A search over the thickness of a film with (11-20) faces for a target mean nearest-neighbour distance in MgCdSe2 (P3m1)

For MgCdSe2 (P3m1), the task is to find the thickness of a film with (11-20) faces at which the mean nearest-neighbour distance comes to 2.556 Å, give or take 0.001 Å. The runs were done with PET-OMAD-S in UPET 0.3.1. Keep in mind that we can only run the calculations at 4.3, 6.4, 8.5 and 10.7 Å, so the answer has to be one of those settings.

At 8.5 Å, the starting point, the result is 2.546 Å. That lies below the target, and from one run there is no way to know the right direction. So I checked 6.4 Å, and it gives 2.545 Å.

This took the result further from the target. The next run is therefore on the other side, at 10.7 Å, giving 2.556 Å. That is close enough to 2.556 Å, so no further runs were needed.